To determine which of 13 crystals of space group P4/mmm has a mean nearest-neighbour distance of 2.630 Å (tolerance 0.040 Å), successive MACE-MPA-0 calculations were performed in MACE, one candidate at a time.

The mean atomic mass, which is already known for every candidate, is listed below.

| candidate | mean atomic mass (u) |
|---|---|
| Y6ZnInC2 | 74 |
| Sr2TiNbO6 | 41 |
| Co2AuSn | 108 |
| LaTi2CuO6 | 39 |
| BaZrAl2O6 | 38 |
| Ta2NbCo9 | 82 |
| YAlN2 | 36 |
| HfTaSiC | 100 |
| ScNbGa2 | 69 |
| MnFeNiPt | 91 |
| Pb2SeS | 131 |
| LuYTl6 | 186 |
| TaNbSiC | 78 |

The selection relied on a trend seen in earlier results for crystals of space group P4/mmm, in which a higher mean atomic mass usually accompanies a larger mean nearest-neighbour distance.

The search started with YAlN2, yielding 2.295 Å.

With the result below the target, the search moved to Y6ZnInC2, whose mean atomic mass is higher at 74 u, and obtained 2.645 Å.

As the value lies within the tolerance, this is the crystal sought, found after two runs.